Finding the biaxial strain in the (001) plane that gives Cu2GePbSe4 (I-4) a target mean nearest-neighbour distance

We want the mean nearest-neighbour distance of Cu2GePbSe4 (I-4) to come to 2.5213 Å, give or take 0.0004 Å, and we look for the biaxial strain in the (001) plane that does this. Each run is a PBE calculation in VASP 6.6.1. Only -4.5, -3, -1.5 and 0 % can be chosen as settings for a run.

The starting run at 0 % comes out at 2.5221 Å.

So far the result is too high. We know that stretching a crystal usually moves its atoms apart, and this tells us which side to move to. The next setting is -3 %, and it gives 2.5132 Å.

The target is bracketed by -3 % and 0 %. A run at -1.5 %, between the two, gives 2.5210 Å.

That is within the tolerance, and the search ends here.

The following table summarises the runs discussed so far, from first to last.

\begin{tabular}{lr}
\hline
strain (\%) & mean nearest-neighbour distance (Å) \\
\hline
0 & 2.5221 \\
-3 & 2.5132 \\
-1.5 & 2.5210 \\
\hline
\end{tabular}